Going through films that contain sulfur to match an electron affinity

Here we have 10 films that contain sulfur, and we want the one whose electron affinity is 3.3 eV, give or take 0.1 eV. The electron affinity of each candidate gets calculated with r2SCAN in VASP 6.6.1, one after the other. One thing to keep in mind is that the structures were relaxed beforehand with a different method, PBEsol. From earlier calculations we already know the band gap of each candidate:

```
candidate          crystal structure                    film  band gap (eV)
Al2S3(0001)                     R-3c                  10.9 Å            1.8
Cd5TeSe2S2(100)                 Imm2                   8.6 Å            2.0
Ca2ZrSnS6(010)                P2_1/c                  14.0 Å            1.2
TeS2(10-11)                        –  10 Å, S at the surface            0.5
InTlS2(11-20)                   R-3m                   7.7 Å            1.3
MgSnCS(11-20)                    R3m                   3.8 Å            1.1
Au2S3(010)                      Fdd2                  10.6 Å            0.5
Ti3Sn3Se2S10(110)                  –  8 Å, Se at the surface            0.8
RbAuS(100)                      Cmcm                  16.5 Å            2.3
Mg2SeS(11-20)                   R-3m                   7.5 Å            2.1
```

We can lean on earlier results here. For films that contain sulfur, a larger band gap mostly comes with a smaller electron affinity.

First up is Au2S3(010), at 4.9 eV. The result exceeds the target, and the search turns to a larger band gap. The choice is InTlS2(11-20), at 1.3 eV, which yields 4.4 eV. That is too high, so a crystal with a larger band gap comes next: Cd5TeSe2S2(100), with a band gap of 2.0 eV. It gives 4.0 eV. The value is too high. A crystal with a larger band gap is taken next, RbAuS(100) (2.3 eV), and gives 2.0 eV. Taking a straight line through the last two results, the target lands at a band gap near 2.1 eV, so we try Mg2SeS(11-20), at 2.1 eV, and get 3.3 eV. That matches 3.3 eV, so the search ends here after five runs.